Calculations with LDA in VASP 6.6.1 were used to find the thickness of a film with (11-20) faces that brought the minimum direct gap of ZnGeN2 (R3m) to 0.36 eV, within 0.02 eV. Structures used here came from an earlier relaxation with PBEsol. The runs were limited to 4.8, 6.4, 8 and 9.5 Å. No other settings were possible.

The series began at 8 Å, with a result of 0.46 eV. Since the value was too high and one run gave no direction, the next run was placed at 6.4 Å. Result: 0.80 eV.

The change went away from the target. Reversed to 9.5 Å, which gave 0.37 eV. This result was close enough to the target of 0.36 eV, within the tolerance, and the search was finished.